Our search covers 14 crystals of the CsCl type. The target is a volume per atom of 17.61 Å³ with a tolerance of 0.80 Å³. Each step is one calculation with LDA in VASP 6.6.1.

The table below gives the mean atomic mass of each candidate, which is known in advance.

| candidate | mean atomic mass (u) |
|---|---|
| KF | 29 |
| MgRh | 64 |
| InPd | 111 |
| RbGe | 79 |
| AgCl | 72 |
| LaS | 85 |
| LiHg | 104 |
| ZnO | 41 |
| ZnNi | 62 |
| LaN | 76 |
| MnRh | 79 |
| AlIr | 110 |
| SnTe | 123 |
| CaLa | 89 |

For crystals of the CsCl type, earlier results suggest a pattern. Where the mean atomic mass is higher, the volume per atom is mostly larger as well. We let this guide the search.

1. Our first calculation is for LaS. The volume per atom is 21.29 Å³.
2. We are above the target, so the next crystal should have a lower mean atomic mass. AgCl fits, with 72 u, and gives 17.62 Å³.

This is within the tolerance of the target, so this crystal is the one we were looking for.